The aim is to find, among 12 crystals of space group P4/mmm, a crystal with a product of resistivity and mean free path of 8.6 ×10⁻¹⁶ Ω m² within 0.4 ×10⁻¹⁶ Ω m². Candidates are calculated one after another with PBEsol in SIESTA 5.4.2. For each candidate, the volume per atom is already available from earlier calculations.

| candidate | volume per atom (Å³) |
|---|---|
| NiRh | 12.0 |
| AgPt | 15.8 |
| AgAu | 16.9 |
| TiNi | 13.1 |
| CaPb | 29.0 |
| SnPb | 29.1 |
| TiAl | 15.9 |
| KPb | 34.0 |
| PtRh | 14.3 |
| CuAu | 14.2 |
| TiGa | 15.2 |
| TaAl | 16.4 |

For crystals of space group P4/mmm, earlier results suggest that the volume per atom and the product of resistivity and mean free path tend to rise together. Candidates with a larger volume per atom are therefore expected to have a larger product of resistivity and mean free path. First in line is AgAu, with a calculated value of 9.1 ×10⁻¹⁶ Ω m². This is too high, so a crystal with a smaller volume per atom is tried next: AgPt, whose volume per atom is 15.8 Å³. It gives 8.3 ×10⁻¹⁶ Ω m². This is the crystal that was sought, and no further candidates need to be checked.